Calculations with SevenNet-l3i5 in SevenNet 0.13.0 are used to determine the biaxial strain in the (001) plane at which CuO (P4_2/mmc) reaches an in-plane stress of −2.0 GPa, allowing a deviation of 0.4 GPa. Calculations are available only at -2.4, -1.2, +1.2 and +2.4 %, so the answer can be given only in terms of these settings.

The search begins at +2.4 %, where the calculation yields 4.2 GPa.

It is established that more stretching needs more tensile stress. As the value found up to this point is too high, the search continued at +1.2 %, where the calculation gave 2.1 GPa.

From a straight line through the last two results, the target should be reached at about −1.1 %, and the run at the nearest available setting, −1.2 %, yields −2.2 GPa.

This falls within the tolerance around the target of −2.0 GPa, so the search closes after three runs.

Taken together, the runs of this section appear in the following table in chronological order.

| strain (%) | in-plane stress (GPa) |
|---|---|
| 2.4 | 4.2 |
| 1.2 | 2.1 |
| −1.2 | −2.2 |